Finding the right formation energy among crystals of space group Imm2

The task: among 12 crystals of space group Imm2, find one whose formation energy is -1.035 eV/atom, within 0.080 eV/atom. We run SevenNet-0 in SevenNet for one crystal at a time. First, the mean nearest-neighbour distance of every candidate. Earlier calculations give these values:

| candidate | mean nearest-neighbour distance (Å) |
|---|---|
| Nb2CN | 2.239 |
| AlGa2P2N | 2.178 |
| Ga3SbAs2 | 2.523 |
| Si7Sn3 | 2.436 |
| Sc2AlGaInN5 | 2.150 |
| HfTaCrN3 | 2.120 |
| SrCaTi2O6 | 2.033 |
| GaIn2As3 | 2.560 |
| NbVAsP | 2.502 |
| Si3SnO8 | 1.802 |
| TaNbCrN3 | 2.135 |
| ZrNbCrN3 | 2.134 |

Earlier results for crystals of space group Imm2 link the two properties: a larger mean nearest-neighbour distance mostly comes with a higher formation energy. This holds for crystals of space group Imm2, and we use it to guide the choice.

First candidate: TaNbCrN3. Its formation energy is -0.773 eV/atom. The result is too high. We move to a smaller mean nearest-neighbour distance and take HfTaCrN3 (2.120 Å). It gives -1.060 eV/atom. The search is over after two runs: this crystal is the one we were looking for.